**Tuning the lattice parameter a of AlIr (CsCl type) by pressure**

Target: lattice parameter a of 2.9879 Å for AlIr (CsCl type), within 0.0030 Å. Setting to vary: pressure. Calculations with r2SCAN in VASP 6.6.1. The available settings are 0, 4, 8, 12 and 16 GPa. Nothing in between can be run.

At 0 GPa the value is 2.9940 Å.
The result is too high. From physics, pressure usually shortens the lattice parameters. So the search goes to 4 GPa. It gives 2.9788 Å.
There is no setting that works. 0 GPa gives a result on one side of 2.9879 Å, 4 GPa on the other. Both are outside the tolerance. We keep 0 GPa, with 2.9940 Å, as the closest. Between the two, a straight line reaches the target at about 1.6 GPa.